Which of 8 films that contain sodium has an ionisation energy of 2.46 eV, within 0.08 eV? The ionisation energy is calculated with PBE in GPAW 26.7.0, one candidate at a time.

Earlier calculations give the band gap for every candidate, as listed below.

| candidate | crystal structure | film | band gap (eV) |
|---|---|---|---|
| NaBiSe2(001) | Fd-3m | 12.1 Å | 1.5 |
| KNaCl2(11-20) | R-3m | 6.4 Å | 4.1 |
| NaCl(110) | rock salt | 8.0 Å | 4.3 |
| Na3PSe4(100) | P-42_1c | 11.1 Å | 1.5 |
| Na2ClF(110) | P4/mmm | 10.6 Å | 5.0 |
| NaBiO2(001) | C2/c | 7.2 Å | 1.3 |
| Na3Li3Sb2(11-20) | P3m1 | 5.1 Å | 0.4 |
| Na4MgTe2Cl2(100) | I4/mmm | 5.9 Å | 2.0 |

The choice among films that contain sodium is guided by earlier results. Within films that contain sodium, a larger band gap mostly comes with a higher ionisation energy.

The search starts with NaCl(110), which gives 6.36 eV.

The target lies below this value, so Na3Li3Sb2(11-20), at a smaller band gap of 0.4 eV, is calculated next: 2.45 eV.

The crystal matches the target of 2.46 eV. The search ends after two runs.